The task is to find the biaxial strain in the (0001) plane that gives AlN (wurtzite) a Young's modulus of 299 GPa. The result may differ from the target by 1 GPa. Each run uses PBEsol in Quantum ESPRESSO. The available settings are limited to -1, 0, +1 and +2 %.

The search starts at -1 %. The result is 304 GPa. With the starting setting at the edge of what is available and its result above the target, the search can only proceed in one direction. It moves to 0 %, where the calculation returns 299 GPa. This is within the tolerance of the target. The search stops here.